Finding the biaxial strain in the (0001) plane that sets the mean nearest-neighbour distance of LaFe3Si2 (P6/mmm)

The question is at which biaxial strain in the (0001) plane the mean nearest-neighbour distance of LaFe3Si2 (P6/mmm) reaches 2.504 Å, within 0.001 Å. Calculations with PBE in VASP answer it. Runs are available only at -2.4, -1.2, 0, +1.2 and +2.4 %.

The first run, at 0 %, gives 2.512 Å.

So far the result is too high. Because stretching a crystal usually moves its atoms apart, the search moved to -2.4 %. That run gave 2.502 Å.

The results at -2.4 % and 0 % bracket the target. So -1.2 %, which lies between them, is next. It gives 2.508 Å.

No available setting reaches 2.504 Å within the tolerance. The bracketing neighbours are -2.4 % and -1.2 %. The closest result is 2.502 Å, from -2.4 %. A straight line through both results crosses the target at roughly -2.0 %.

The following table gives every run from the text above. The rows follow the order of the runs.

| strain (%) | mean nearest-neighbour distance (Å) |
|---|---|
| 0 | 2.512 |
| -2.4 | 2.502 |
| -1.2 | 2.508 |